Finding a crystal with a wanted transverse speed of sound among crystals of space group P4/mmm

This search goes through 12 crystals of space group P4/mmm looking for a transverse speed of sound of 1.486 km/s within 0.100 km/s. The transverse speed of sound of each candidate comes from a separate PET-OMAD-S calculation in UPET.

To guide the choice, here is the known mean atomic mass of each candidate.

```
candidate  mean atomic mass (u)
TiAl                       37.4
TiTa4Mo5                  125.1
SrCa                       63.8
TiTaCN                     63.7
TiRu6Mo                    93.8
HfGeN2                     69.8
NaBi                      116.0
ScAlRh2                    69.4
HfTi                      113.2
Ga2CoRu                    74.9
RbKBr2                     71.1
BaSrZr2O6                  50.3
```

Previous results for crystals of space group P4/mmm show transverse speed of sound mostly decreasing as mean atomic mass increases, so the candidates are chosen with that in mind. We start with TiRu6Mo, which gives 3.253 km/s. We need to come down, so we try NaBi, whose mean atomic mass of 116.0 u is higher. The calculation gives 1.475 km/s. NaBi comes out at 1.475 km/s, close enough to 1.486 km/s. That completes the search in two runs.